At what biaxial strain in the (10-10) plane is the band gap of K3NaS2O8 (P-3m1) equal to 5.162 eV, within 0.020 eV? optB88-vdW calculations in SIESTA give the answer. The search is limited to -1.2, 0, +1.2 and +2.4 %, as runs at other settings are not possible.

First run: 0 %, result 5.415 eV. The value is above the target. With one run the direction is unknown, so a second run follows at -1.2 %. It gives 5.517 eV. By a straight line through the last two points, the target lies at about +3.0 %. +2.4 % is the nearest setting and gives 5.173 eV. Close enough to the target. Search finished after three runs.